### Screening crystals of space group Cmmm that contain carbon for a target formation energy

Search among 10 crystals of space group Cmmm that contain carbon for a formation energy of -0.7085 eV/atom (tolerance 0.0700 eV/atom). Each candidate run separately, PBEsol in the unnamed plane-wave code. Known values of mean nearest-neighbour distance from previous calculations, per candidate:

| candidate | mean nearest-neighbour distance (Å) |
|---|---|
| Ti4C3O | 2.1186 |
| Zr4C3O | 2.2995 |
| Zr3TaC4 | 2.2781 |
| BaMgC4 | 1.6895 |
| CaMgC4 | 1.6071 |
| Mo4C3 | 2.1300 |
| Ta3VC4 | 2.1714 |
| ThYNi4B4C2 | 1.8641 |
| W4C3 | 2.1432 |
| Hf2TiC3 | 2.2260 |

The choice of candidates relies on earlier results for crystals of space group Cmmm that contain carbon, in which a larger mean nearest-neighbour distance has mostly come with a lower formation energy.

Began with BaMgC4, which gives 0.4436 eV/atom.

Above target. The next candidate, Ti4C3O, has a larger mean nearest-neighbour distance of 2.1186 Å and returns -1.4343 eV/atom.

Below target, so smaller mean nearest-neighbour distance next: ThYNi4B4C2, mean nearest-neighbour distance 1.8641 Å, gives -0.5403 eV/atom.

After three runs, the search ends here. Judging by the results to date and the rule used to choose candidates, the mean nearest-neighbour distance of the wanted crystal should lie between 1.8641 Å and 2.1186 Å, but no remaining candidate has a mean nearest-neighbour distance in that interval. The nearest was ThYNi4B4C2, with -0.5403 eV/atom.